### Controlling the band gap of MgZnO2 (R-3m) with the biaxial strain in the (0001) plane

The question is at which biaxial strain in the (0001) plane the band gap of MgZnO2 (R-3m) reaches 2.399 eV, within 0.010 eV. I answered it with PBEsol calculations in VASP 6.6.1. Only 0, +0.8, +1.6 and +2.4 % are available as settings for the runs.

A first calculation at 0 % returns 2.548 eV.

The opening run was at the limit of the settings and gave too high a value. All other settings are therefore on the same side, and +1.6 % came next. It returned 2.435 eV.

A linear estimate from the last two points puts the target near +2.11 %. The closest setting that can be run is +2.4 %, and it gives 2.361 eV.

Neither +1.6 % nor +2.4 % gets within the tolerance of the target value 2.399 eV, although the target lies between their results and no setting lies between them. +1.6 % is nearer, at 2.435 eV. Linear interpolation between the two gives about +1.99 %.